Our question is which of 12 films with (110) faces has an ionisation energy of 7.494 eV, allowing a tolerance of 0.100 eV. We calculate the ionisation energy with PBE in the unnamed plane-wave code, one candidate after another. For each candidate we also know the band gap from previous calculations. These values are collected in the following table.

```
candidate	crystal structure	film	band gap (eV)
Y2Sc3N5(110)	I4/mmm	4.7 Å	0.5
CaO(110)	rock salt	6.8 Å	2.2
In2PN(110)	–	8 Å, N at the surface	0.2
Y2Si2O7(110)	C2/m	5.4 Å	3.7
GeSn(110)	zinc blende	8.8 Å, H-capped	0.5
Na5La3Dy2O10(110)	–	8 Å, Dy at the surface	0.4
C(110)	diamond	8.8 Å, H-capped	2.1
Si2GeC(110)	Pmc2_1	15.1 Å	0.7
Pb6Te2SeS3(110)	P2/m	7.6 Å	0.8
HfO2(110)	P4_2/mnm	6.9 Å	4.0
NbN(110)	I4_1md	17.5 Å	0.3
AlN(110)	zinc blende	18.6 Å	2.7
```

A helpful pattern comes from earlier results for films with (110) faces: when the band gap is larger, the ionisation energy is mostly higher too. We use this to decide where to look. We begin with Si2GeC(110), whose ionisation energy comes out as 4.892 eV. That falls short of the target, so we move to a larger band gap and calculate AlN(110) (2.7 eV). The result is 5.644 eV. Since the result is too low, the next candidate should have a larger band gap. HfO2(110), at 4.0 eV, gives 7.436 eV. That is close enough to 7.494 eV, which makes this crystal the one we wanted. We needed three runs to find it.